For CdSe (wurtzite), the bulk modulus depends on share of Se replaced by S. The aim is a value of 55.17 GPa, within 0.60 GPa. The calculations are done with PBEsol in the unnamed code. The settings at which a calculation may be performed are restricted to 0, 16.7, 50, 83.3 and 100 %.

Start at 16.7 %. The result is 53.30 GPa. Too low so far. One point cannot show the trend. The next run is at 83.3 %, and it gives 59.51 GPa. A linear estimate from the last two runs points to about 37 %. The run at 50 % is the nearest possible. Its value is 56.32 GPa. Here the search stops without success. The results for 16.7 % and 50 % lie on either side of 55.17 GPa. No setting sits between these two. Neither result falls within the tolerance. Of the two, 50 % is closer, giving 56.32 GPa. A linear estimate places the target near 37 %.